At which biaxial strain in the (10-10) plane does AlCuO2 (P6_3/mmc) have a density of 5.006 g/cm³? A deviation of up to 0.009 g/cm³ is accepted. The search uses PBEsol calculations run in Quantum ESPRESSO. Calculations can be performed at -0.8, 0, +0.8 and +1.6 % and at no other setting.

The search starts at 0 %. The result is 5.126 g/cm³.
Status: the value is too high. Known relation: stretching a crystal usually lowers its density. Next setting: +1.6 %. Result: 5.010 g/cm³.
The target of 5.006 g/cm³ is met within the tolerance. The search stops here.